We search 11 crystals of two elements for a crystal with a minimum direct gap of 2.92 eV, accepting deviations up to 0.07 eV. Each candidate is calculated separately with SCAN in VASP. As a preliminary step, the crystal structures had been relaxed with rev-vdW-DF2, and these structures were then used unchanged. For every candidate the mean atomic mass is known in advance, and it is given in the table below.

| candidate | mean atomic mass (u) |
|---|---|
| WSe2 (R3m) | 113.9 |
| WTe2 (P6_3/mmc) | 146.3 |
| WTe2 (R3m) | 146.3 |
| WSe2 (P6_3/mmc) | 113.9 |
| SnO (Pmn2_1) | 67.4 |
| MoSe2 (R3m) | 84.6 |
| PbO (Pmn2_1) | 111.6 |
| MoO3 (P2_1/m) | 36.0 |
| MoS2 (R3m) | 53.4 |
| BN (P-6m2) | 12.4 |
| MoO3 (Pnma) | 36.0 |

For crystals of two elements, earlier results indicate that a higher mean atomic mass mostly comes with a smaller minimum direct gap, so the next candidate is picked accordingly. The calculation for MoS2, the first candidate, yields 1.82 eV. The result is below the target, so we continue with BN, a candidate with a lower mean atomic mass (12.4 u), and obtain 4.96 eV. The result is above the target, so we continue with MoO3 (P2_1/m), a candidate with a higher mean atomic mass (36.0 u), and obtain 2.94 eV. With this value inside the tolerance, the crystal sought has been found, and the search ends after three runs.